We want to find the pressure at which LiVSe2 (R-3m) has a mean nearest-neighbour distance of 2.5581 Å, allowing 0.0040 Å either way. Each run is a calculation with PET-OMat-S in UPET. Runs are available at 0, 2, 4 and 6 GPa and at no other settings.

The first run, at 0 GPa, gives 2.6179 Å. A value that is too high can be corrected with some basic physics: pressure usually brings the atoms closer together. So we move to 2 GPa. This gives 2.5911 Å. Drawing a straight line through the last two results, we expect the target near 4.5 GPa. We run at 4 GPa, the closest setting we can use, and get 2.5686 Å. We are closer but not there yet. A run further on, at 6 GPa, gives 2.5487 Å. The search ends without a match. The settings 4 GPa and 6 GPa sit next to each other, and the target of 2.5581 Å falls between their results, yet both miss the tolerance. Of the two, 6 GPa comes closest with 2.5487 Å. If we draw a straight line between the two results, it meets the target at roughly 5.1 GPa.